Search for a chosen surface energy among films with (11-20) faces that contain tellurium

Which of 10 films with (11-20) faces that contain tellurium has a surface energy of 0.142 J/m², within 0.008 J/m²? The surface energy is calculated for one candidate at a time, with CHGNet 0.3.0 in the chgnet package.

The table lists the candidates with their mean nearest-neighbour distance. The values come from earlier calculations.

| candidate | crystal structure | film | mean nearest-neighbour distance (Å) |
|---|---|---|---|
| SrPbTe2(11-20) | R-3m | 9.4 Å | 3.11 |
| Zn2CdTe3(11-20) | P3m1 | 6.7 Å | 2.65 |
| SnPbTe2(11-20) | R-3m | 9.0 Å | 3.00 |
| SnPbTeSe(11-20) | R3m | 6.6 Å | 2.90 |
| CdHgTeS(11-20) | P3m1 | 6.6 Å | 2.60 |
| Zn2BeTeSe2(11-20) | P3m1 | 8.0 Å | 2.33 |
| GaAuTeS(11-20) | R3m | 8.5 Å | 2.40 |
| RbSmTe2(11-20) | R-3m | 4.6 Å | 3.17 |
| ZnHgTeSe(11-20) | R3m | 8.8 Å | 2.57 |
| MgCdTe2(11-20) | R3m | 9.2 Å | 2.75 |

Earlier results for films with (11-20) faces that contain tellurium suggest a rule. A larger mean nearest-neighbour distance mostly comes with a higher surface energy. Candidates were chosen with this in mind. First, CdHgTeS(11-20) is tried. It gives a surface energy of 0.059 J/m². This lies below the target. A larger mean nearest-neighbour distance is needed. MgCdTe2(11-20) has 2.75 Å and gives 0.139 J/m². This crystal is the one sought. The search needed two runs in total.